### Looking for the pressure that gives InAsO4 (Cmmm) the wanted lattice parameter b

We want the lattice parameter b of InAsO4 (Cmmm) at 6.7460 Å, within 0.0080 Å, and need the pressure that gets us there. Method: PBEsol, program: VASP. The available settings are limited to 0, 2.5, 5 and 10 GPa, and the answer must be sought among these.

We started at 10 GPa and got 6.6672 Å. With the value too low and knowing that pressure usually shortens the lattice parameters, we step over to 2.5 GPa. That run gives 6.7855 Å. Going by a linear estimate, about 5.0 GPa. The nearest setting is 5 GPa, giving 6.7413 Å. Close enough to 6.7460 Å, so we're done.